Here we search among 11 sheets that contain zirconium for one with a band gap of 1.894 eV, within 0.070 eV. Each candidate is calculated in turn with LDA in SIESTA. From earlier calculations, the mean nearest-neighbour distance of each candidate is already known, and the table below lists these values.

```
candidate          form  mean nearest-neighbour distance (Å)
ZrSnSe3S   single layer                                 2.60
ZrTeSe         3 layers                                 2.73
ZrWTe4     single layer                                 2.77
ZrNCl      single layer                                 2.31
ZrSn3S8    single layer                                 2.56
ZrSnP2Cl2  single layer                                 2.47
ZrSnTeS3   single layer                                 2.57
Zr3TeSeS4  single layer                                 2.58
ZrSeS2         2 layers                                 2.41
Zr2BrN2Cl      2 layers                                 2.34
ZrHfP2Cl2  single layer                                 2.53
```

Earlier results for sheets that contain zirconium show that those with a larger mean nearest-neighbour distance mostly have a smaller band gap, and we use this to guide the choice. ZrSeS2 goes first, with a band gap of 0.216 eV. The value is too low. ZrNCl has a smaller mean nearest-neighbour distance, namely 2.31 Å, so it comes next, giving 1.861 eV. Its value matches the target of 1.894 eV within the tolerance, so this is the crystal the search was meant to find.